At what strain along [0001] under uniaxial stress does KSrCO3F (P-6m2) have a density of 2.944 g/cm³, within 0.005 g/cm³? This is determined by calculation, using r2SCAN in the unnamed plane-wave code. Calculations can only be run at the following settings: 0, +1.5, +3 and +4.5 %.

The first run, at 0 %, gives 3.043 g/cm³. It is known that stretching a crystal usually lowers its density. As the present value is too high, the next run uses +1.5 %, which returns 3.011 g/cm³. A straight line through the last two runs reaches the target at about +4.6 %. The nearest available setting is +4.5 %, which gives 2.947 g/cm³. This meets the target of 2.944 g/cm³ within tolerance. The search is complete after three runs.